This brief seeks the pressure that brings the volume per atom of H11C23S2O2F5 (P-1) to 10.164 Å³ within 0.050 Å³, using rVV10 in the unnamed code. Calculations are restricted to 0, 0.5, 1, 1.5 and 2 GPa, with no values in between.

At 0 GPa, the first result is 10.506 Å³.

0.5 GPa is chosen next because the value is too high and pressure lowers the volume per atom. It gives 10.186 Å³. That is close enough to 10.164 Å³, and the search finishes here.